Question: which of 11 crystals of three elements has a density of 4.125 g/cm³, within 0.200 g/cm³? The density is calculated with LDA in GPAW 26.7.0, one candidate at a time. The mean atomic mass of each candidate is already known:

```
candidate     structure  mean atomic mass (u)
GaSiGe2              P1                    61
HfNiSi     half-Heusler                    88
SrLiAs            P-6m2                    56
Co3NiSi8           Cmmm                    38
TiAlCu             I4mm                    46
RuMoGe            P-6m2                    90
InCuTe2           I-42d                   108
MgCd2Se3           P3m1                    81
GaTlSe2          I4/mcm                   108
MnAlAu2         Heusler                   119
In2SbAs           I-42d                   107
```

For crystals of three elements, mean atomic mass and density mostly rise together: a higher mean atomic mass, a higher density. This guides which candidate comes next.

1. The search starts with MgCd2Se3. The result is 5.093 g/cm³.
2. Too high. Next is a crystal with a lower mean atomic mass, SrLiAs at 56 u. Result: 4.134 g/cm³.

This crystal meets the target. Done.